Which of 13 crystals of space group R3m has a Fermi velocity of 5.312 ×10⁵ m/s, within 0.200 ×10⁵ m/s? We calculate the Fermi velocity with PBE in FLEUR, one candidate after another. Before these calculations, the crystal structures are relaxed with PBEsol. Each candidate comes with a known mean atomic mass, collected in the table below.

```
candidate,mean atomic mass (u)
ZrCrCN,42.31
HfWCN,97.09
KTiSe2,61.23
TaNbCN,74.97
HfVCN,63.86
CrAgTeSe,91.61
NbPb2B,129.53
NiCu2Ag,73.41
TiMoN,52.61
TiNbPC,45.94
CoPdSO,53.35
TiMoC,51.94
B2SbN,39.35
```

The choice follows a trend from earlier results for crystals of space group R3m: where the mean atomic mass is higher, the Fermi velocity is mostly higher as well. The first candidate is ZrCrCN, and its Fermi velocity comes out as 3.150 ×10⁵ m/s. Since the result is too low, the next candidate has a higher mean atomic mass. We choose TaNbCN (74.97 u) and obtain 7.785 ×10⁵ m/s. The last two results, joined by a straight line, point to a mean atomic mass of about 57.54 u. Among the candidates left, KTiSe2 with 61.23 u is nearest, and its result is 2.005 ×10⁵ m/s. Drawing a straight line through the two latest results, we expect the target at a mean atomic mass of about 69.09 u. We take NiCu2Ag, at 73.41 u the closest left, and obtain 5.376 ×10⁵ m/s. With this value within the tolerance, the search has found its crystal after four runs.